The target is a volume per atom of 7.45 Å³, within 0.60 Å³, among 12 crystals of two elements. The volume per atom is obtained for one candidate at a time from CHGNet 0.3.0 calculations in the chgnet package.

For all candidates, the mean atomic mass is available beforehand. The values are as follows.

```
candidate         mean atomic mass (u)
LiIr (WC type)                     100
VS2 (Pa-3)                          38
ZnS (rock salt)                     49
CrB2 (P6/mmm)                       25
YHg (CsCl type)                    145
AgPt (R-3m)                        151
CuO (P4_2/mmc)                      40
MnN (wurtzite)                      34
CoTe (NiAs type)                    93
ZnAg (CsCl type)                    87
SiGe (P-3m1)                        50
Si3Sn (P2/m)                        51
```

For crystals of two elements, earlier results indicate that the volume per atom is mostly larger where the mean atomic mass is higher. The choice of the next candidate follows this.

Starting with CuO, the calculation gives a volume per atom of 11.12 Å³. As the value exceeds the target, the next candidate is chosen with a lower mean atomic mass. This is CrB2 (25 u), which yields 7.47 Å³. Having reached the target after two runs, the search ends with this crystal.